Among 8 sheets that contain lead, which one comes to an electron affinity of 2.800 eV, within 0.070 eV? To find out, LDA calculations are run in CP2K, one crystal at a time.

Here are the mean nearest-neighbour distances of all candidates, taken from earlier calculations.

```
candidate          form  mean nearest-neighbour distance (Å)
PbO            2 layers                                2.195
SnPbO2         2 layers                                2.232
PbS        single layer                                2.614
TiPbI3Cl3  single layer                                2.553
GePbS2     single layer                                2.466
PbBi2Te4   single layer                                3.085
PbSb2Te4   single layer                                3.047
PbTe       single layer                                2.937
```

For sheets that contain lead, earlier results suggest that mean nearest-neighbour distance and electron affinity rise together: a larger mean nearest-neighbour distance usually means a larger electron affinity. This is how the candidates are chosen. The first candidate is PbBi2Te4, with an electron affinity of 4.507 eV. Above the target. Next is GePbS2, with a mean nearest-neighbour distance of 2.466 Å, which is smaller. The calculation gives 3.260 eV. The linear estimate from the last two results is a mean nearest-neighbour distance of about 2.238 Å. The closest remaining candidate is SnPbO2 (2.232 Å). It gives 2.733 eV. This crystal is the one that was looked for, so the search stops here.